# Finding the strain along [001] under uniaxial stress that gives ZrHfO4 (P-4m2) the wanted density

Let's find which strain along [001] under uniaxial stress brings the density of ZrHfO4 (P-4m2) to 8.36 g/cm³, within 0.01 g/cm³. The calculations use MACE-MPA-0+D3(BJ) in MACE. The set of possible runs is limited to -3, -2, -1 and 0 %.

Our first setting is 0 %, and it gives 8.17 g/cm³. The current value is too low. It is known that stretching a crystal usually lowers its density. Following that, the next setting is -2 %, with a result of 8.30 g/cm³. If we draw a straight line through the last two runs, it reaches the target at about -2.9 %. The nearest setting we can use is -3 %, and that gives 8.36 g/cm³. This is close enough to the target of 8.36 g/cm³, and we can stop.

Here are all the runs described above, in the order they were made.

```
strain (%)  density (g/cm³)
0                      8.17
-2                     8.30
-3                     8.36
```